The task is to find, among 12 crystals that contain vanadium, one with a net spin moment per atom of 0.885 μB within 0.020 μB. Candidates are calculated one after another using PBEsol in FLEUR.

From previous calculations we already know the density of states near the Fermi level of each candidate. These values are collected in the following table.

| candidate | structure | DOS within 0.2 eV of the Fermi level (states/eV per atom) |
|---|---|---|
| VW4N5 | I4/m | 0.54 |
| VPtSi | half-Heusler | 0.80 |
| TiVO4 | Cmmm | 0.46 |
| LiVO2 | P4/mmm | 0.58 |
| Nb2VN3 | I4/mmm | 0.62 |
| VCo4Ru5 | P4/mmm | 1.35 |
| VPd3 | I4/mmm | 0.83 |
| VCo3 | I4/mmm | 1.12 |
| ZrV | CsCl type | 1.57 |
| KVCuN2 | P-4m2 | 0.40 |
| VFe | CsCl type | 1.33 |
| HfVO4 | R-3m | 0.49 |

To guide the choice, we rely on earlier results for crystals that contain vanadium: where the density of states near the Fermi level is higher, the net spin moment per atom is mostly larger as well.

The search begins with VFe, for which the result is 0.387 μB.

Since the value is too low, we try ZrV, whose density of states near the Fermi level is higher at 1.57 states/eV per atom. The result is 0.889 μB.

That is within the tolerance, so the search ends here after two runs.